## Search among crystals of space group P-4m2 for a target effective electron mass

Calculations with PBEsol in VASP are made for one candidate after another, to find which of 13 crystals of space group P-4m2 has an effective electron mass of 0.49 mₑ within 0.03 mₑ.

The band gap of every candidate is known from previous calculations and is tabulated as follows.

| candidate | band gap (eV) |
|---|---|
| InAlN2 | 1.11 |
| KYMgN2 | 1.09 |
| Zn3HgSe4 | 0.45 |
| TiSnC2 | 0.63 |
| Ba2Hf2N3F3 | 2.07 |
| ZnHgS2 | 0.48 |
| Sr2CdSe2F2 | 1.89 |
| Al3CuAs2S2 | 1.14 |
| ZrSi3O8 | 4.75 |
| TaAsO4 | 0.75 |
| NaLiHgTe2 | 0.33 |
| YCuS2 | 1.22 |
| Lu2TaNbSi4O16 | 2.84 |

Among crystals of space group P-4m2, a larger band gap has in earlier results mostly gone with a larger effective electron mass. The search makes use of this. The first candidate is NaLiHgTe2, whose effective electron mass comes out as 0.06 mₑ. Since the result is too low, Al3CuAs2S2 is chosen next for its larger band gap of 1.14 eV. The result is 0.20 mₑ. A linear estimate places the target at a band gap of about 2.82 eV. Among the remaining candidates, Lu2TaNbSi4O16 is nearest with 2.84 eV, and its result is 1.84 mₑ. The last two results, joined by a straight line, point to a band gap near 1.44 eV. The closest remaining candidate, YCuS2 (1.22 eV), gives 0.29 mₑ. The result falls short of the target, so the search turns to a larger band gap. With Sr2CdSe2F2, whose band gap is 1.89 eV, the value is 0.25 mₑ. Against the rule of thumb, Sr2CdSe2F2 lies further from the target. Other factors besides the band gap evidently play a part, and the search goes on. As the value is below the target, Ba2Hf2N3F3 is tried next, having a larger band gap (2.07 eV). It yields 0.49 mₑ. With the target at 0.49 mₑ, this result is close enough, and the search concludes with this crystal.